ScGaO3 (Pnma): search over strain along [001] under uniaxial stress for a target band gap

The question was at which strain along [001] under uniaxial stress the band gap of ScGaO3 (Pnma) came to 4.091 eV, within 0.009 eV. This was answered by optB88-vdW calculations in CP2K 2026.2. Geometry: relaxed with PBE prior to the calculations recorded here. Only the settings -1.5, -0.75, 0, +0.75 and +1.5 % were available for runs.

The first run, at 0 %, gave 4.052 eV.

Too low. With only one point the direction was not known, so a second run followed at −1.5 %, giving 4.136 eV.

Fitting a straight line to the last two runs gave about −0.70 %. The closest setting on hand, −0.75 %, was run next and gave 4.095 eV.

This result was close enough to the target of 4.091 eV, within the tolerance, and the search was finished.